# Finding among crystals that contain cadmium a crystal with a target band gap

We searched among 11 crystals that contain cadmium for one with a band gap of 0.84 eV, within 0.09 eV, calculating the band gap of one candidate at a time with HSE06@PBE in GPAW. Before these calculations, the crystal structures had been relaxed with PBEsol. Before any runs were made, the mean atomic mass of every candidate was available, and the table listed it.

```
candidate    structure  mean atomic mass (u)
Cd4Te2SeS           Pm                 102.0
CdAl2O4            R3m                  32.9
Cd3Te3O10         P2_1                  55.0
Cd4SeS3             Cm                  78.1
MgZn4CdO6           Cm                  41.2
MgCdS2             R3m                  50.2
MgCdF4            Cmmm                  35.5
MgZnCd2Te4        Pmm2                 103.1
Ba3CdSn4O12       Pmm2                  59.6
ZnCd3SeS3          R3m                  72.2
MgZnCdS3        C222_1                  49.7
```

Among crystals that contain cadmium, earlier results showed that the band gap was mostly smaller where the mean atomic mass was higher. The search followed this trend.

Starting with MgCdS2, we found a band gap of 2.89 eV. The last value exceeded the target, so Cd4SeS3, with its higher mean atomic mass of 78.1 u, was calculated next, giving 1.83 eV. Being too high, the result led to the choice of Cd4Te2SeS, a crystal with a higher mean atomic mass of 102.0 u, which yielded 0.86 eV. The result was within the tolerance of the target, which identified this crystal as the one sought.